For NiPdGe2 (P2_1/m), which biaxial strain in the (001) plane brings the volume per atom to 14.84 Å³? We accept a result within 0.02 Å³. Calculations are done with PET-OMAD-S, using UPET. The available settings are 0, +1, +2 and +3 %. No other values can be run.

First run: 0 %. Result: 14.51 Å³. We try +2 % next, because the value is too low and stretching a crystal usually gives it more volume. The run gives 14.72 Å³. The linear estimate from the last two runs is about +3.1 %. We take +3 %, the closest available setting. The result is 14.83 Å³. This meets the target of 14.84 Å³. The search took three runs.